**Finding the right biaxial strain in the (0001) plane for a chosen Fermi velocity in Al2Ga (CdI2 type)**

The task is to find the biaxial strain in the (0001) plane at which Al2Ga (CdI2 type) has a Fermi velocity of 14.31 ×10⁵ m/s, within 0.05 ×10⁵ m/s, using r2SCAN calculations in VASP. The calculations can only be run at a fixed set of settings: -1.2, 0, +1.2 and +2.4 %.

The first run, at 0 %, gives 14.17 ×10⁵ m/s. Too low, then. To learn which way the value moves, a second calculation at +1.2 % follows, and it yields 14.42 ×10⁵ m/s. The two neighbouring settings 0 % and +1.2 % straddle the target of 14.31 ×10⁵ m/s, but neither result is close enough to count. The smaller miss belongs to +1.2 %, with 14.42 ×10⁵ m/s. Joining the two results with a straight line puts the target at about +0.7 %.